Which of 10 films that contain hydrogen has an ionisation energy of 5.629 eV, within 0.070 eV? We calculate the ionisation energy candidate by candidate with HSE06@PBE in GPAW. A relaxation with PBEsol precedes these calculations and fixes the structures.

For each candidate, the band gap is known from earlier calculations. The table lists these values.

```
candidate        crystal structure                              film  band gap (eV)
NaHO(010)                   P2_1/m                             5.1 Å          4.107
Na2HF(110)                  P4/mmm                             9.4 Å          4.522
Rb4HCl3(110)                P4/mmm                             9.7 Å          3.789
Mg3H2I2Cl2(100)                  –             7 Å, I at the surface          3.375
Na4H3F(110)                 P4/mmm                             7.1 Å          4.302
NaH(001)                 rock salt                            16.8 Å          4.097
Mg3H2Cl4(100)               I4/mmm                            14.6 Å          5.218
BaHCl(100)                       –            9 Å, Ba at the surface          4.626
Ca2HN(10-10)                 P-3m1                            15.0 Å          1.380
Si2Ge2H(010)                     –  13 Å, H-capped, H at the surface          1.045
```

The choice follows a trend seen in earlier results for films that contain hydrogen. Those with a larger band gap mostly also have a higher ionisation energy. We begin with Na2HF(110) and find 5.208 eV. This is too low, so we take a crystal with a larger band gap next: Mg3H2Cl4(100), whose band gap is 5.218 eV. It gives 8.272 eV. A linear estimate from the last two results places the target near a band gap of 4.618 eV. We take BaHCl(100), the closest remaining candidate at 4.626 eV, and obtain 5.573 eV. The value meets the target of 5.629 eV within the tolerance, so this crystal is the one we want.